Screening crystals of two elements for a target formation energy

Which of 8 crystals of two elements has a formation energy of −0.65 eV/atom, within 0.04 eV/atom? To answer this, the formation energy of one candidate after another is calculated with PBE+D4 in the unnamed plane-wave code.

Earlier calculations provide the volume per atom for every candidate. These values are collected in the following table.

```
candidate	structure	volume per atom (Å³)
NiGe	Pnma	13.36
MgSe	zinc blende	26.17
CoGe	C2/m	12.95
PbSe	Cmcm	28.06
CdSe	rock salt	22.63
KCl	zinc blende	43.14
TiCo	CsCl type	12.99
BeI2	Ibam	33.23
```

Earlier results for crystals of two elements show that those with a larger volume per atom mostly have a lower formation energy. This trend guides the choice of the next candidate.

We begin with NiGe, for which the calculation gives −0.37 eV/atom. To bring the value down toward the target, we move to a larger volume per atom with CdSe, whose volume per atom is 22.63 Å³. Its result is −0.51 eV/atom. Joining the last two results with a straight line points to a volume per atom of about 31.90 Å³. Among those still untried, BeI2 (33.23 Å³) is nearest, and its result is −0.56 eV/atom. The result lies above the target, so the next choice is KCl, with a larger volume per atom of 43.14 Å³. This gives −1.96 eV/atom. After four runs, the search ends without a match. The results so far, taken together with the rule that guided the search, indicate that the wanted crystal should have a volume per atom between 33.23 Å³ and 43.14 Å³. None of the untried candidates falls in that range, however. The closest result was that of BeI2, at −0.56 eV/atom.